**The band gap of Ge5SnN8 (Pm) and the biaxial strain in the (001) plane that delivers it**

Our target is a band gap of 1.76 eV for Ge5SnN8 (Pm), within 0.02 eV, and the setting to vary is the biaxial strain in the (001) plane. Each run is a PBE calculation in CP2K. The crystal structures had already been relaxed with PBEsol before these calculations were made. The choice is limited, as the calculations can be carried out only at -1.2, 0, +1.2 and +2.4 %.

The first run, at 0 %, gives 1.70 eV. So far the value is too low, and with a single run there is no telling which direction helps. At +2.4 %, the second run gives 1.38 eV. The last change made matters worse, so we switch to the other side and run at −1.2 %. The result is 1.77 eV. That is within the tolerance, so the search stops here. An interpolation between the runs places the exact value of 1.76 eV at about −1.03 %.